**The biaxial strain in its plane that gives BiSbSe3 (single layer) a chosen band gap**

The search varies the biaxial strain in its plane until the band gap of BiSbSe3 (single layer) matches 0.814 eV within 0.020 eV, using r2SCAN in VASP. Only the settings 0, +1, +2 and +4 % are available for this search.

Starting at 0 %, the calculation gives 0.905 eV. The first result, from a setting at the end of the range, lies above the target. The remaining settings all lie on one side, and the search picks +2 % from them. This run returns 0.722 eV.

The last two runs, joined by a straight line, point to about +1.0 %. The search takes +1 %, the nearest available, and obtains 0.817 eV. This lies within the tolerance, so the search stops here.